The aim of this part is to find the share of Cu replaced by Li at which the volume per atom of VCu3S4 (P-43m) reaches 20.79 Å³, to within 0.30 Å³, using PET-OMAD-S calculations in UPET 0.3.1. Only the settings 0, 33.3, 66.7 and 100 % were available for the runs.

The search begins at 100 %, where the result is 25.63 Å³. Run one used an end setting and came out too high. That leaves settings on one side only. Next is 66.7 %, which gives 23.02 Å³. The last two runs give a straight line that meets the target at roughly 38 %, and the run at the closest available setting, 33.3 %, gives 20.74 Å³. That is within the tolerance, so this run concluded the search.